The aim is to find which of 13 crystals of space group I4/mmm has an elastic constant C12 of 66.01 GPa, to within 10.00 GPa. The elastic constant C12 is calculated for one candidate at a time with MACE-MPA-0 in MACE.

The candidates and their mean nearest-neighbour distance, as obtained in earlier calculations, are tabulated below.

| candidate | mean nearest-neighbour distance (Å) |
|---|---|
| YAgPt2O4 | 2.05 |
| Nb2S5 | 2.35 |
| V2WC3 | 2.06 |
| Sr4TaNbAl2O12 | 2.11 |
| Co4Ni3 | 2.48 |
| Sc3In2N5 | 2.25 |
| Zr2WC3 | 2.24 |
| Ir2Si2Ge | 2.50 |
| HfMn4Al8 | 2.57 |
| HfTa2O6 | 2.17 |
| Fe2Co3Pt2 | 2.57 |
| Ba2HfTe4 | 3.01 |
| RbLaBi | 3.56 |

Previous results show a tendency, within crystals of space group I4/mmm, for a larger mean nearest-neighbour distance to go with a lower elastic constant C12. This informs the order in which candidates are examined.

A first calculation, for V2WC3, returns 289.33 GPa. Since the result is above the target, Ba2HfTe4 is chosen next for its larger mean nearest-neighbour distance of 3.01 Å. Its result is 14.44 GPa. With the value below the target, a candidate with a smaller mean nearest-neighbour distance is needed, and HfMn4Al8 (2.57 Å) gives 44.21 GPa. Linear estimate from the last two results: mean nearest-neighbour distance about 2.25 Å. Closest remaining candidate: Sc3In2N5, at 2.25 Å. Result: 65.66 GPa. That matches the target of 66.01 GPa to within tolerance, so this crystal is the one sought, found after four runs.